The minimum direct gap of Al2SbP (R3m) is to reach 0.866 eV, within 0.010 eV, by a suitable choice of pressure. Calculations with r2SCAN+SOC in VASP find it. All crystal structures had first been relaxed with r2SCAN. The available settings are limited to 0, 2, 4, 6 and 8 GPa.

The first run, at 4 GPa, gives 0.807 eV. The value is below the target, but one point gives no direction. A second run at 2 GPa gives 0.743 eV. A straight line through the last two runs reaches the target at about 5.8 GPa. The nearest available setting is 6 GPa, which gives 0.863 eV. This meets the target: at 6 GPa the value is 0.863 eV, after three runs.

The complete sequence of runs is given in the table that follows.

```
pressure (GPa)	minimum direct gap (eV)
4	0.807
2	0.743
6	0.863
```